Here are 11 crystals of space group R3m that contain sulfur. We want one whose transverse speed of sound comes to 1.6 km/s, within 0.1 km/s. Candidates are calculated one after another with PET-OMAD-S in UPET. Previous work has computed the volume per atom for each candidate. The table collects these values.

| candidate | volume per atom (Å³) |
|---|---|
| ZnBeS2 | 16.67 |
| Zn2TeS | 23.49 |
| Cd2TeS | 29.24 |
| AgSbSeS | 21.47 |
| CdHgTeS | 29.49 |
| GeSnSeS | 22.79 |
| NaMoSO | 13.34 |
| NiS | 13.19 |
| Hg2TeS | 29.88 |
| Zn3CdSe3S | 22.89 |
| Cd5Te2Se2S | 29.74 |

Past calculations on crystals of space group R3m that contain sulfur point to a trend. A larger volume per atom mostly comes with a lower transverse speed of sound. This guides the choice of candidates.

First up is ZnBeS2, with a result of 3.6 km/s. The result is too high. The next pick is Hg2TeS, with a larger volume per atom of 29.88 Å³. It returns 1.2 km/s. A linear estimate from the last two results points to a volume per atom near 27.68 Å³. The closest remaining candidate is Cd2TeS, with 29.24 Å³. Its result is 1.6 km/s. That makes this crystal the answer. It took three runs to find it.